Identifying a crystal with a specified minimum direct gap among crystals that contain germanium

Among 11 crystals that contain germanium, a crystal is sought whose minimum direct gap lies within 0.20 eV of 1.37 eV. The minimum direct gap is obtained candidate by candidate from PBE0 calculations in VASP. Prior to these calculations, the crystal structures had been relaxed with PBEsol.

Each candidate's mean atomic mass, known beforehand, is given in the following table.

```
candidate,mean atomic mass (u)
Si3Ge3N8 (R3),29.59
GeSnO4 (I4_1md),42.56
Mg2TiGeO6 (R3),26.51
Mg4SiGeO8 (F-43m),23.28
Ge3C5 (P-43m),34.74
Mg4GeSn (P4/mmm),48.09
GeO2 (P3_121),34.88
BaGe2SnO7 (Imma),46.66
Ti3GeO8 (P3m1),28.69
Si5Ge (C2/m),35.51
GePb4Te4Se (R3m),149.08
```

The choice among the candidates draws on earlier results for crystals that contain germanium, in which those with a higher mean atomic mass mostly have a smaller minimum direct gap. The first candidate is Si3Ge3N8, whose minimum direct gap comes out as 5.50 eV. Since the value exceeds the target, the next candidate was chosen with a higher mean atomic mass. This is GePb4Te4Se, at 149.08 u, and the result was 1.31 eV. This crystal meets the requirement, and the search is accordingly closed.